Among 9 crystals of space group R32, which has a band gap of 0.698 eV, within 0.100 eV? To find out, we calculated the band gap of one candidate at a time with r2SCAN in VASP 6.6.1. The crystal structures used here had been relaxed beforehand with PBEsol.

The mean atomic mass of every candidate is known in advance and is listed below.

| candidate | mean atomic mass (u) |
|---|---|
| LaLuIn2O6 | 64 |
| In5Sn | 115 |
| SrZrGa2O6 | 41 |
| Hf3Nb3Si2 | 109 |
| SnSb5 | 121 |
| AlInSe3 | 76 |
| AlInS3 | 48 |
| Sr5Mg | 77 |
| AlInO3 | 38 |

For crystals of space group R32, earlier results indicate that the band gap is mostly smaller where the mean atomic mass is higher. The choice of candidates follows this trend. We started with AlInS3, which gives 2.218 eV. This is too high, so the next candidate should have a higher mean atomic mass. We chose Sr5Mg, with a mean atomic mass of 77 u, which gives 0.000 eV. A straight line through the last two results puts the target at a mean atomic mass of about 68 u. Of the candidates left, LaLuIn2O6 comes nearest (64 u), and it gives 3.382 eV. Fitting a straight line to the last two results gives a mean atomic mass of about 74 u for the target. The next candidate is AlInSe3 (76 u), the nearest one remaining, which gives 0.765 eV. That matches the target of 0.698 eV, so this is the crystal sought, found after four runs.